Locating the biaxial strain in the (0001) plane at which ZnPbI4 (P3m1) attains a prescribed effective electron mass

For ZnPbI4 (P3m1), the aim is to find the biaxial strain in the (0001) plane at which the effective electron mass comes to 0.429 mₑ within 0.005 mₑ. Calculations with PBE+D3(BJ), carried out in SIESTA 5.4.2, settle the matter. Only the settings -2.4, -1.2, 0, +1.2 and +2.4 % are open to calculation, which means that the value in question has to be located within this fixed set.

The first run, at 0 %, gives 0.449 mₑ. The value is above the target, and a single run leaves open which way to go. A further run is therefore made at +2.4 %, with the result 0.502 mₑ.

The last two runs, joined by a straight line, suggest that the target is reached at about -0.9 %. We therefore take -1.2 %, the nearest setting, and obtain 0.427 mₑ. This lies within the tolerance, and the search ends here.